Finding the pressure that gives In5AsP4 (I-4) the lattice parameter c we want

The question was at which pressure the lattice parameter c of In5AsP4 (I-4) reaches 5.9402 Å, within 0.0070 Å. I answered it with GFN1-xTB calculations in tblite. Keep in mind that the calculations can only be done at 0, 2, 4 and 6 GPa.

First I tried 0 GPa and got 5.9931 Å. With the current value too high, and given that pressure usually shortens the lattice parameters, the sensible next step was 4 GPa. It produced 5.8887 Å.

A straight line through the last two runs reaches the target at about 2.0 GPa. The nearest setting available is 2 GPa, which gave 5.9370 Å. That was close enough, so the search ended after three runs.